## Candidates among crystals that contain silicon with a prescribed band gap

We sought, among 10 crystals that contain silicon, one with a band gap of 2.9 eV, within 0.2 eV. The band gap was calculated for one candidate at a time, using PBE in Quantum ESPRESSO. Below, the candidates are listed together with their mean nearest-neighbour distance, taken from earlier calculations.

```
candidate    structure  mean nearest-neighbour distance (Å)
ScInSiGeO7          P1                               1.7684
Si3GeC2             Pm                               1.9799
SiO2               R32                               1.6265
Si3N4           P6_3/m                               1.7453
Ni2PtSi6         P-3m1                               2.3646
Cd2SiO4         I4/mmm                               1.9486
SiGeO4           F-43m                               1.6359
NaSiGeN3            Cm                               1.8657
TiSiCO6             P2                               1.5142
Zr2Pt2SiGe3         Pm                               2.5807
```

Earlier results for crystals that contain silicon show that those with a larger mean nearest-neighbour distance mostly have a smaller band gap, and this trend guided the choice of candidates.

For Zr2Pt2SiGe3, the first candidate, the calculated band gap is 0.0 eV. With the value below the target, we turned to Si3GeC2, whose mean nearest-neighbour distance is smaller at 1.9799 Å, giving 0.0 eV. The result falls short of the target. Moving to a smaller mean nearest-neighbour distance, we calculated SiO2 (1.6265 Å) and obtained 5.6 eV. Following the linear estimate of about 1.7969 Å for the mean nearest-neighbour distance, the next candidate was ScInSiGeO7 (1.7684 Å), which yields 3.2 eV. Being too high, the value calls for a larger mean nearest-neighbour distance. For NaSiGeN3, with 1.8657 Å, the result is 2.9 eV. Accordingly, this is the crystal being sought, found after five runs.